Among 9 crystals of space group Fm-3m, I looked for a density of states near the Fermi level of 0.646 states/eV per atom to within 0.050 states/eV per atom, calculating one candidate at a time with AM05 in VASP. The structures themselves come from an earlier relaxation with PBEsol.

The table gives the mean atomic mass of each candidate, which I knew beforehand:

```
candidate,mean atomic mass (u)
Ni7Pd,65
Fe2SnPbO6,53
K3CoF6,29
Ba2NiMoSe6,90
V2SnPbO6,52
Ba2NiMoS6,62
Al2SnPbO6,48
Ni7Au,76
Ni7Cu,59
```

Earlier results for crystals of space group Fm-3m show that those with a higher mean atomic mass mostly have a higher density of states near the Fermi level, and I used this to guide my choice.

1. The search opens with Fe2SnPbO6, whose density of states near the Fermi level turns out to be 0.410 states/eV per atom.
2. The value is too low, so the next candidate has a higher mean atomic mass: Ba2NiMoS6, at 62 u, giving 0.651 states/eV per atom.

That value is what I was looking for, so the search ends with this crystal.